Using r2SCAN in VASP, I calculate the effective electron mass of 11 crystals that contain indium one by one until one comes to 0.61 mₑ, within 0.01 mₑ. Before starting, I list the band gap of the candidates, which earlier calculations have already provided.

| candidate | structure | band gap (eV) |
|---|---|---|
| MgAl3InCdS8 | R3m | 2.3 |
| ScZn4InO7 | P6_3/mmc | 1.8 |
| YScIn2N4 | C2/m | 2.3 |
| Al2GaIn2Sb5 | Cm | 0.7 |
| KNa2InF6 | Fm-3m | 5.3 |
| Al3InSb2P2 | R3m | 0.9 |
| Mg2In2CdSiO8 | Cm | 2.0 |
| Ga2InP3 | P3m1 | 1.4 |
| Al3InO6 | Pm | 2.4 |
| Al2In2AsP3 | Amm2 | 1.7 |
| Sc2AlInN4 | P-4m2 | 2.2 |

Among crystals that contain indium, earlier results show that a larger band gap mostly comes with a larger effective electron mass. So I use the band gap to decide which candidate to try.

Starting with ScZn4InO7, I find 0.25 mₑ. Since the value is too low, I move to KNa2InF6, whose band gap is larger at 5.3 eV. The result is 0.61 mₑ. So this crystal is the one I wanted, and I stop here.